### The band gap of crystals of space group P-43m and a search for a set value

Among 11 crystals of space group P-43m, we search for a band gap of 0.72 eV, with a tolerance of 0.07 eV. The band gap is calculated for one candidate after another, with PBE+D3 in GPAW 26.7.0.

The following table gives the mean nearest-neighbour distance of every candidate, taken from earlier calculations.

```
candidate  mean nearest-neighbour distance (Å)
Cd4Se3S                                  2.581
AlIn3N4                                  2.014
Ga3InN4                                  2.013
CdHg3Te4                                 2.823
Zn4SeS3                                  2.350
GaIn3As4                                 2.562
Zn3HgS4                                  2.367
ZnHg3S4                                  2.423
Ga3InAs4                                 2.511
Ga3AlN4                                  1.932
Ga3InP4                                  2.416
```

Among crystals of space group P-43m, a larger mean nearest-neighbour distance mostly goes with a smaller band gap. This is known from earlier results. It guided my choice.

1. We start with Zn3HgS4. The result is 1.35 eV.
2. Since the result is too high, we look for a larger mean nearest-neighbour distance. Cd4Se3S has 2.581 Å. Its result is 0.69 eV.

It meets the target within the tolerance. The search needed two runs to find this crystal.